Sought is the pressure at which SnSeS (P3m1) has a minimum direct gap of 1.070 eV (within 0.006 eV). Calculations with RPBE in GPAW 26.7.0 are used for this. Prior to these calculations, the structures were relaxed with PBE+D3(BJ). Runs can be performed at the following settings only: 0, 1, 2, 3 and 4 GPa.

First, 0 GPa is tried. This gives 1.262 eV. Too high a value was returned by the first run, made at an extreme setting. This left settings on a single side, of which 2 GPa was taken next. It gave 1.112 eV. The linear estimate from the last two runs is about 2.6 GPa. At 3 GPa, the closest setting available, 1.082 eV is obtained. Since the last step was in the right direction but too small, 4 GPa is calculated next, yielding 1.068 eV. The target of 1.070 eV is reached within the tolerance. No further settings were tried. An exact 1.070 eV would be expected at about 3.86 GPa, as interpolated between the runs.

All runs described above are listed in the table below, in the order in which they were carried out.

| pressure (GPa) | minimum direct gap (eV) |
|---|---|
| 0 | 1.262 |
| 2 | 1.112 |
| 3 | 1.082 |
| 4 | 1.068 |